# Finding a wanted minimum direct gap among crystals that contain selenium

Calculations with PBEsol in FLEUR are run on 16 crystals that contain selenium, one after the other, until one has a minimum direct gap of 0.45 eV within 0.06 eV. The geometries used here come from a prior PBE relaxation. The table below gives the known mean atomic mass for each candidate.

```
candidate    structure  mean atomic mass (u)
GeSnSe4            I-4                 84.54
Zn2CdSe3          P3m1                 80.01
Zn2SeS             R3m                 60.45
CdSe          wurtzite                 95.69
Cd2TeSe          P-4m2                107.85
NaYSe2            R-3m                 67.46
Pb6Se5S           C2/m                139.18
Mg4Te3Se          P3m1                 69.87
AlGaAg2Se4         I-4                 78.54
Sc2GeTe2Se2       Imm2                 82.24
Zn4SeS3           P3m1                 54.58
Pb3SeS2         I4/mmm                127.45
Cd3SeS2           P3m1                 80.05
LaCuSeO         P4/nmm                 74.36
FeSe2             Pnnm                 71.26
BaAg2Se2        I4/mmm                102.20
```

Among crystals that contain selenium, earlier results link a higher mean atomic mass to a smaller minimum direct gap in most cases. We use this to choose.

Mg4Te3Se is calculated first. The minimum direct gap is 1.86 eV.

Too high. Next is Pb3SeS2, whose mean atomic mass is higher at 127.45 u. The result is 0.34 eV.

To bring the value up, a crystal with a lower mean atomic mass is chosen. This is Cd2TeSe (107.85 u), which gives 0.28 eV.

Cd2TeSe did not follow the expected trend. Its result moved away from the target, so the mean atomic mass does not explain everything. The search continues. To bring the value up, a crystal with a lower mean atomic mass is chosen. This is CdSe (95.69 u), which gives 0.42 eV.

This crystal is the one that was looked for.